The task is to find, among 11 crystals of space group P1, a crystal whose band gap is 1.494 eV. A deviation of 0.100 eV is allowed. The calculations use PBEsol in VASP 6.6.1, one crystal after another.

Start with what is known. Earlier calculations give the following formation energies for the candidates.

\begin{tabular}{lr}
\hline
candidate & formation energy (eV/atom) \\
\hline
Mg4HfSi2SnN8 & -1.116 \\
La3Y3TaNbS14 & -1.745 \\
Cd10Hg2Te10SeS & -0.356 \\
Mg3ZnCd2Se6 & -0.900 \\
Cs4H4Se3SO16 & -1.323 \\
Al4GaAs2P3 & -0.482 \\
Cu3AgGe2S6 & -0.323 \\
Zn4Cd6Te3SeS6 & -0.560 \\
Al5InAs3P3 & -0.448 \\
SiSn3 & 0.139 \\
KNa3H4S4 & -0.707 \\
\hline
\end{tabular}

What do earlier results tell us? For crystals of space group P1, the band gap is mostly smaller when the formation energy is higher. We pick candidates with this in mind.

We start with Al4GaAs2P3. The result is 1.376 eV. The result lies below the target. So we turn to Zn4Cd6Te3SeS6, which has a lower formation energy of -0.560 eV/atom. Its value is 0.742 eV. For Zn4Cd6Te3SeS6 the value moved the wrong way. The rule of thumb fails here. The formation energy alone does not decide the result. We continue. We are too low. A crystal with a lower formation energy should help. Mg3ZnCd2Se6 has -0.900 eV/atom and gives 1.462 eV. This crystal is the one we were looking for.